For CuInS2 (I-42d), the density should be 4.64 g/cm³, within 0.01 g/cm³. Which biaxial strain in the (100) plane gives this? PBE calculations in VASP are used to find out. The available settings are -3, -2, -1 and 0 %, and no others.

First run: 0 %. Result: 4.61 g/cm³. The result is too low. Recall that stretching a crystal usually lowers its density. We therefore try -1 % and get 4.64 g/cm³. The result is close enough to 4.64 g/cm³. The search ends after two runs.